The aim is to locate the share of N replaced by As for which AlN (wurtzite) has a transverse speed of sound of 3.084 km/s, accurate to 0.090 km/s, and UPET calculations at the PET-OMAD-S level serve this purpose. It should be kept in mind that the available settings are limited to 0, 16.7, 66.7, 83.3 and 100 %.

A calculation at 16.7 % provides the starting value of 4.996 km/s.

The result exceeds the target, but one run alone does not reveal which way to move, so a further calculation at 0 % follows and gives 6.000 km/s.

On a linear estimate the target lies at about 49 %, and at 66.7 %, the nearest setting available, one obtains 3.527 km/s.

A linear estimate based on the two latest runs gives roughly 79 %, and the calculation at the closest available setting, 83.3 %, returns 3.309 km/s.

The previous step fell short, though in the correct direction, and a run at 100 % beyond it gives 3.091 km/s.

Since this meets the target of 3.084 km/s within the tolerance, the search ended here, having required five runs in all.